The search covers 11 crystals of four elements. The goal is an effective electron mass of 0.29 mₑ, within 0.02 mₑ. Each candidate is calculated in turn with revPBE in VASP.

Earlier calculations give the band gap for each candidate. They are listed below.

```
candidate           band gap (eV)
Sr2HfPbO6 (Fm-3m)            2.13
MgNb2Pb3O9 (P-3m1)           2.71
Sr2HfGeO6 (Fm-3m)            4.02
BaNbSbO6 (P312)              2.41
SiGeSn2O8 (P-1)              1.12
Mg2PbSe2S (P-3m1)            1.19
Zr2Si3GeN8 (R-3m)            2.20
KLaHf2O6 (Amm2)              3.57
MgPb2SeS2 (P3m1)             0.71
SiGeSn2O8 (P1)               2.57
Sr2ZrGeO6 (Fm-3m)            3.91
```

The candidates are crystals of four elements. In earlier results for such crystals, a larger band gap mostly went with a larger effective electron mass. This rule guides the search.

The search starts with BaNbSbO6. The result is 0.67 mₑ. That is too high. The next candidate has a smaller band gap. It is MgPb2SeS2, at 0.71 eV, and it gives 0.28 mₑ. This is the crystal that was sought. The search ends.